Using CP2K 2026.2 with PBE, we look for the thickness of a film with (110) faces at which the density of states near the Fermi level of AlIr (CsCl type) comes to 0.280 states/eV per atom, to within 0.020 states/eV per atom. Relaxation of the structures had been done with PBEsol ahead of these runs. Runs are possible only at 4.2, 8.5, 12.7 and 16.9 Å.

A first calculation at 4.2 Å returns 0.754 states/eV per atom.

Starting from an extreme setting gave a value that was too high. That leaves settings on one side only, and 12.7 Å comes next, with a result of 0.277 states/eV per atom.

This falls within the tolerance, so the search for 0.280 states/eV per atom ends with two runs.